We look for a maximum zone-centre phonon frequency without LO shift of 154 cm⁻¹, within 7 cm⁻¹, among 8 crystals that contain tungsten. One crystal is calculated at a time. The method is MACE-MPA-0, and the program is MACE 0.3.16.

Earlier calculations give the mean nearest-neighbour distance for every candidate. They are listed here.

| candidate | structure | mean nearest-neighbour distance (Å) |
|---|---|---|
| TiWN | P3m1 | 2.10 |
| TaWMo2P4 | Pmm2 | 2.44 |
| TaW5 | Cmmm | 2.75 |
| WSn2 | P6_422 | 2.90 |
| TaWGe2 | P4/mmm | 2.57 |
| HfWSnC | R3m | 2.37 |
| NbAl10W | P312 | 2.74 |
| PdPtW | Imm2 | 2.75 |

Earlier results for crystals that contain tungsten show a trend. Those with a larger mean nearest-neighbour distance mostly have a lower maximum zone-centre phonon frequency without LO shift. This trend guides the choice of candidates.

First, TiWN is calculated. It gives 370 cm⁻¹.

The last result is too high. A larger mean nearest-neighbour distance should help, so TaW5 (2.75 Å) is calculated. It gives 199 cm⁻¹.

This lies above the target. Next is WSn2, whose mean nearest-neighbour distance is larger, at 2.90 Å. Its result is 154 cm⁻¹.

The search is complete after three runs. This crystal meets the target.